Adjusting share of N replaced by P to reach a chosen lattice parameter c in NbN (NiAs type)

Goal: a lattice parameter c of 6.03 Å (within 0.02 Å) for NbN (NiAs type), to be reached by adjusting the share of N replaced by P. All runs used PET-OMat-S in UPET 0.3.1. Runs were possible only at 0, 5.56, 12.5 and 25 %.

The first run, at 12.5 %, gave 5.71 Å.

Since the value was too low and one run gave no direction, the next run was placed at 25 %. Result: 6.02 Å. The search ended here, since the result was inside the tolerance. Total: two runs.